The question for GaN (zinc blende) is at which share of Ga replaced by Al its longitudinal speed of sound reaches 7.560 km/s, within 0.200 km/s. We answer it with r2SCAN calculations in VASP 6.6.1. The setup allows runs at 0, 25, 50, 75 and 100 % only, and nothing in between.

At 50 %, the starting point, the result is 8.706 km/s. The value is above the target. With only one point we cannot yet see the direction, so the next run was at 100 %, giving 10.925 km/s. From a linear estimate through the last two points, the target lies near 24 %. We ran the closest available setting, 25 %, and obtained 8.083 km/s. Drawing a straight line through the last two results puts the target at roughly 11 %. The next run was therefore at 0 %, the nearest available setting, and gives 7.511 km/s. That meets the target of 7.560 km/s within the tolerance, which ends the search after four runs.